Using UPET and PET-OMat-S+D3(BJ), we look for the biaxial strain in the (0001) plane at which the calculated strain normal to the plane of TiSiC2 (R3m) equals -0.34 %, allowing a deviation of 0.08 %. The set of possible settings is fixed: runs can be made at -1.5, -0.75, +0.75 and +1.5 %, but not at any other value.

At -1.5 %, where we start, the calculation gives 0.77 %.

Since the value is too high and a crystal that is stretched in a plane usually gets thinner across it, there is no need to test settings on the other side. The next run, at +0.75 %, produces -0.37 %.

This lies within the tolerance of the target, so the search ends here.